Find the biaxial strain in the (0001) plane that brings the strain normal to the plane of Ti4MoN5 (R-3m) to -1.107 % within 0.200 %. Calculations use PET-OMat-S in UPET 0.3.1. Calculations can only be run at the following settings: -2, -1, +1 and +2 %.

At +2 % the result is -2.079 %. The current result is too low. Given that a crystal that is stretched in a plane usually gets thinner across it, +1 % is the sensible next choice, and it yields -1.053 %. That lies within the tolerance, and the search is complete after two runs. By interpolation, the setting for exactly -1.107 % is about +1.05 %.